### Target density for CoB (Pnma) through adjustment of the pressure

The target is a density of 7.61 g/cm³ for CoB (Pnma), with a tolerance of 0.01 g/cm³. We vary the pressure and calculate each setting with r2SCAN in GPAW 26.7.0. We can run the calculation at 0, 2.5, 5 and 10 GPa, and at no other setting.

A first run at 2.5 GPa yields 7.67 g/cm³. The result so far is too high, and pressure raises the density. On that basis the search continues with 0 GPa, which returns 7.61 g/cm³. This is within the tolerance, so the search ends here.